Here we search among 9 crystals that contain copper for a crystal with a minimum direct gap of 1.46 eV, give or take 0.07 eV. Each candidate is calculated separately with revPBE in Quantum ESPRESSO. The geometry of each crystal was taken from a previous relaxation, which used PBEsol as its method.

To guide the search, we use the mean atomic mass, which is already known for every candidate and is listed in the following table.

```
candidate  structure  mean atomic mass (u)
AlCuO2      P6_3/mmc                    31
CuScO2      P6_3/mmc                    35
GaInCu2O4       P2/m                    47
InCuO2      P6_3/mmc                    53
CdCu2SnO4       C2/m                    53
Cu2O           Pn-3m                    48
GaCuO2      P6_3/mmc                    41
AlInCu2O4       P2/m                    42
ScInCu2O4       P2/m                    44
```

For crystals that contain copper, earlier results suggest that a higher mean atomic mass usually goes together with a smaller minimum direct gap. This gives us a useful hint about which candidate to try next.

A first calculation for Cu2O gives 0.62 eV. Since the result is too low, the next candidate should have a lower mean atomic mass. GaCuO2, at 41 u, gives 1.79 eV. Since the result is too high, the next candidate should have a higher mean atomic mass. ScInCu2O4, at 44 u, gives 1.50 eV. This crystal therefore meets the target of 1.46 eV within the tolerance, and the search stops after three runs.